Effective electron mass among crystals that contain chromium

This section looks for an effective electron mass of 0.544 mₑ, to within 0.060 mₑ, among 9 crystals that contain chromium. The effective electron mass of each candidate is computed separately with PBE in GPAW. The following table gives each candidate with its band gap, taken from earlier calculations.

```
candidate           band gap (eV)
NaCrSe2 (R-3m)               0.79
K2MgCrF6 (I4/mmm)            1.22
ScCrAu2O4 (P-3m1)            1.06
CrWO6 (Cmm2)                 0.89
ScCrO3 (R32)                 1.29
LiCrAsBr (P3m1)              0.49
CrAgMoBiO8 (I-4)             1.39
CrInO3 (Pna2_1)              0.49
SrNbCrPbO6 (F-43m)           0.76
```

Earlier results for crystals that contain chromium show that those with a larger band gap mostly have a larger effective electron mass. This trend guides the choice of candidates.

1. The first candidate is ScCrO3, with an effective electron mass of 1.796 mₑ.
2. The result exceeds the target. The next candidate therefore has a smaller band gap: NaCrSe2 (0.79 eV), which gives 0.387 mₑ.
3. A linear estimate from the last two results places the target near a band gap of 0.85 eV. The closest remaining candidate is CrWO6, at 0.89 eV, with 1.002 mₑ.

The search produced no match. Its rule and the results obtained narrow the required band gap to between 0.79 eV and 0.89 eV, and no candidate still untested lies in that range. Of the crystals computed, NaCrSe2 gave the closest value, 0.387 mₑ.